There are 12 silver-doped crystals to choose from. We want one whose change in volume per atom is 1.473 %, to within 0.100 %. The change in volume per atom is calculated for each candidate in turn, with the unnamed plane-wave code at the r2SCAN level.

The table below shows the distance to the site's neighbours for each candidate. These values come from earlier calculations.

```
candidate    crystal structure                                                               defect  mean distance to neighbours (Å)
Li7Mg                    P-6m2                                           Ag-doped, cell of 48 atoms                            2.949
LaAu                      Cmcm  Ag-doped, −0.5% biaxial strain in the (001) plane, cell of 24 atoms                            3.192
MgZn5O6                   P3m1                                           Ag-doped, cell of 36 atoms                            2.229
Sc4C3                    I-43d                                           Ag-doped, cell of 28 atoms                            2.277
Si3N4                   P6_3/m                                           Ag-doped, cell of 42 atoms                            2.032
Sr2AlGa3Au4               C222                                           Ag-doped, cell of 30 atoms                            2.652
TaC                  rock salt                                           Ag-doped, cell of 54 atoms                            2.345
MgGeO3                     R-3                                           Ag-doped, cell of 40 atoms                            2.238
MgZnO2                   P-4m2                                           Ag-doped, cell of 32 atoms                            2.194
Na2Be2O3                P2_1/c                                           Ag-doped, cell of 28 atoms                            2.335
InN                zinc blende                                           Ag-doped, cell of 32 atoms                            2.235
MnGa2Se4                   I-4                                           Ag-doped, cell of 35 atoms                            2.614
```

The choice is guided by earlier results for silver-doped crystals. They show that a larger distance to the site's neighbours mostly comes with a smaller change in volume per atom.

1. The search begins with Ag-doped LaAu, which gives 0.243 %.
2. The result is below the target. The next candidate should have a smaller distance to the site's neighbours. We take Ag-doped Li7Mg, whose distance to the site's neighbours is 2.949 Å, and get -2.015 %.
3. The rule of thumb fails for Ag-doped Li7Mg. Its result moved away from the target, so the distance to the site's neighbours is not the whole story. Since the value is too low, we look for a smaller distance to the site's neighbours. Ag-doped Si3N4 has 2.032 Å. It gives 2.839 %.
4. The last two results suggest, by a straight line, a distance to the site's neighbours of about 2.290 Å. Among those left, Ag-doped Sc4C3 is nearest with 2.277 Å. It yields -0.644 %.
5. From a linear estimate, the target sits at a distance to the site's neighbours of about 2.128 Å. Ag-doped MgZnO2 (2.194 Å) is the closest candidate left. We get 1.631 %.
6. A linear estimate from the last two points suggests a distance to the site's neighbours near 2.200 Å. The closest remaining crystal is Ag-doped MgZn5O6, at 2.229 Å. The result is 1.534 %.

Ag-doped MgZn5O6 meets the target with 1.534 %. The search took six runs.